This section determines the biaxial strain in the (001) plane for which SiGeSn2O8 (Cmm2) attains an effective hole mass of 1.62 mₑ, to within 0.01 mₑ, using PBE calculations in VASP 6.6.1. Runs can be carried out only at -1, 0, +1 and +2 %, so the answer has to be found among these settings.

The first calculation, at 0 %, gives 1.57 mₑ. The result so far is too low, but with only one point the direction of change is not yet known. A second run at +2 % gives 1.64 mₑ.

The last two runs define a straight line that crosses the target at about +1.4 %. Of the available settings, +1 % is closest, and it yields 1.59 mₑ. Since the target of 1.62 mₑ falls between the results for +1 % and +2 %, and these are neighbouring settings, no setting in between is available to try. Neither result is within the tolerance, so the search stops here. The better of the two is +2 %, with 1.64 mₑ, and interpolating linearly gives about +1.6 % as the point where the target would be met.